Volume per atom of Zr2MoN3 (P-3m1) as a function of strain along [0001] under uniaxial stress

We want the strain along [0001] under uniaxial stress that brings the volume per atom of Zr2MoN3 (P-3m1) to 11.33 Å³. A deviation of up to 0.01 Å³ is accepted. The runs use PET-OMat-S, in UPET 0.3.1. Runs are only possible at -2.4, -1.6, -0.8 and 0 %.

At 0 %, the starting point, the value is 11.43 Å³. The result so far is too high. Physics gives a guide here: stretching a crystal usually gives it more volume. Following it, we choose -1.6 % and obtain 11.37 Å³.

From the last two runs, a linear estimate gives roughly -2.67 %. The closest setting we can use is -2.4 %. There the value is 11.33 Å³. That is close enough to 11.33 Å³. The search stops after three runs.